This section describes a search for the strain along [001] under uniaxial stress that brings the minimum direct gap of Al2GaP3 (I-4m2) to 1.73 eV, with a tolerance of 0.01 eV. All runs use LDA in GPAW. Calculations can be performed only at -0.8, 0, +0.8 and +1.6 %.

Starting at 0 %, the first result is 1.70 eV. Because a single run gives no indication of how the setting should be changed to raise the value, a second run is performed at +1.6 %. The result is 1.76 eV. A straight line through the last two runs reaches the target at about +0.80 %. The nearest available setting, +0.8 %, is used next and gives 1.73 eV. At +0.8 %, the calculated value of 1.73 eV is sufficiently close to the target, so no further runs are needed.